Setting the density of NbPtTe2Se2 (Pm) by varying the biaxial strain in the (001) plane

Our question concerns NbPtTe2Se2 (Pm): which biaxial strain in the (001) plane yields a density of 7.883 g/cm³ within 0.008 g/cm³? We proceed by running rev-vdW-DF2 calculations in CP2K. Since calculations could be done at -1.5, -1, -0.5 and 0 % only, the question must be answered among these values.

Starting at 0 %, we find 7.779 g/cm³. At present the result is too low. We know that stretching a crystal usually lowers its density, and this points towards -1 %. That setting gives 7.888 g/cm³. We stop here, since 7.888 g/cm³ at -1 % lies within the tolerance. This took two runs. If we interpolate between the runs, we find that precisely 7.883 g/cm³ corresponds to about -0.954 %.